Which of 11 crystals that contain barium has an elastic constant C33 of 245.90 GPa, within 9.00 GPa? The elastic constant C33 is calculated with PBEsol in the unnamed code, one candidate at a time.

Each candidate's formation energy, as found in earlier calculations, appears in the table below.

```
candidate              formation energy (eV/atom)
BaNaNb2O6 (P4/mmm)                          -2.78
Ba2VInO6 (P4/mmm)                           -2.44
BaNaZr2O6 (P4/mmm)                          -2.88
Ba2TiMnSe6 (P-3m1)                          -1.32
Ba3In2O5F2 (I4/mmm)                         -2.56
Ba2Fe2H2Se2O (I4/mmm)                       -0.88
BaGaBO3F2 (P-62c)                           -2.85
BaHgO2 (R-3m)                               -1.68
Ba2SnPbO6 (P4/mmm)                          -2.02
Ba3Zr2TiO9 (P-3m1)                          -3.33
Ba2NbAlO6 (P4/mmm)                          -3.00
```

Earlier results for crystals that contain barium show that those with a higher formation energy mostly have a lower elastic constant C33. This guides the choice among the candidates.

The calculation for BaNaNb2O6 comes first and yields 387.62 GPa. Since the value lies above the target, BaHgO2 is chosen next for its higher formation energy of -1.68 eV/atom. It yields 140.41 GPa. The last two results, joined by a straight line, call for a formation energy near -2.15 eV/atom. Among those left, Ba2SnPbO6 (-2.02 eV/atom) is closest. It gives 248.97 GPa. Its result meets the target of 245.90 GPa within the tolerance, and the search among the crystals ends.